### Setting the lattice parameter a of TiTaMoC3 (P3m1) by varying the pressure

Sought: the pressure that brings the lattice parameter a of TiTaMoC3 (P3m1) to 3.0911 Å, within 0.0020 Å. Each run uses r2SCAN in GPAW. The choice is limited to 0, 4, 8, 12 and 16 GPa, since calculations are possible at these settings and at no others.

At 0 GPa, the first calculation gives 3.1034 Å. It is known that pressure usually shortens the lattice parameters. Because the current value is too high, the next run used 4 GPa and obtained 3.0904 Å. Since the result is within the tolerance, the search ends. By interpolation between runs, the exact value 3.0911 Å corresponds to about 3.78 GPa.